Using SevenNet-l3i5+D3(BJ) in SevenNet 0.13.0, I searched for the biaxial strain in the (001) plane that brings the mean nearest-neighbour distance of EuH2 (Pnma) to 2.3684 Å, within 0.0005 Å. The available settings are -1.5, -0.75, 0, +0.75 and +1.5 %. No runs are possible between or beyond these values.

My first run was at 0 %. It gave 2.3707 Å.

The value is too high, and one run alone does not show the direction. A second run at +0.75 % gave 2.3682 Å. Since this lies within the tolerance, no further runs were needed. The search took two runs in total.